The question to be answered is at which strain along [001] under uniaxial stress the transverse strain of HfTi2Nb3N6 (C2/m) reaches 0.297 %, within 0.060 %. It is answered by calculations with PBEsol in the unnamed code. Only a limited set of settings is available for the calculations, namely -2, -1, +1 and +2 %.

The search is begun at −2 %, where 0.614 % is found.

It is known that a crystal that is stretched in one direction usually shrinks across it. With the current value too high, the setting is therefore moved to +1 %, and −0.299 % is obtained.

From a linear estimate based on the last two results, the target should be reached near −1.0 %. The run is therefore made at −1 %, the closest setting available, and 0.303 % is obtained.

This value is accepted, as it lies within the tolerance of the target.